Which biaxial strain in the (100) plane gives GaB2P3 (Cmc2_1) the mean nearest-neighbour distance we want

You want to know what biaxial strain in the (100) plane brings the mean nearest-neighbour distance of GaB2P3 (Cmc2_1) to 2.040 Å, give or take 0.002 Å. I find out with PBEsol in GPAW 26.7.0. The available runs cover -1.2, 0, +1.2 and +2.4 %, with nothing in between.

Starting at -1.2 %, I get a value of 2.010 Å.
So far the value comes out too low. I choose +1.2 % next because stretching a crystal usually moves its atoms apart, and it gives 2.039 Å.
That result is close enough to 2.040 Å, and the search ends after two runs.